A target maximum zone-centre phonon frequency without LO shift among crystals of two elements

We search 14 crystals of two elements for a maximum zone-centre phonon frequency without LO shift of 714.8 cm⁻¹ within 20.0 cm⁻¹, calculating each candidate separately with PBE+D3 in CP2K.

Earlier calculations give the bulk modulus of each candidate, listed below.

| candidate | bulk modulus (GPa) |
|---|---|
| RbC8 (P6/mmm) | 93.11 |
| Sn3N4 (P6_3/m) | 102.97 |
| InAs (zinc blende) | 51.98 |
| Bi2Se3 (R-3m) | 32.39 |
| SiSb2 (Pa-3) | 57.13 |
| GaSb (zinc blende) | 47.98 |
| SiPb3 (P3m1) | 27.88 |
| SrCd (CsCl type) | 23.29 |
| GaN (zinc blende) | 176.59 |
| CdTe (zinc blende) | 39.85 |
| BaLi2 (P6/mmm) | 9.74 |
| HgTe (wurtzite) | 39.04 |
| AlAs (zinc blende) | 69.93 |
| Sb2Se3 (R-3m) | 32.57 |

Among crystals of two elements, a higher bulk modulus mostly goes with a higher maximum zone-centre phonon frequency without LO shift, according to earlier results. The search uses this to pick candidates.

For CdTe, the first candidate, the calculation yields 144.5 cm⁻¹. That is too low, so the next candidate has a higher bulk modulus: Sn3N4, at 102.97 GPa. It gives 728.6 cm⁻¹. With this result inside the tolerance, the search is complete.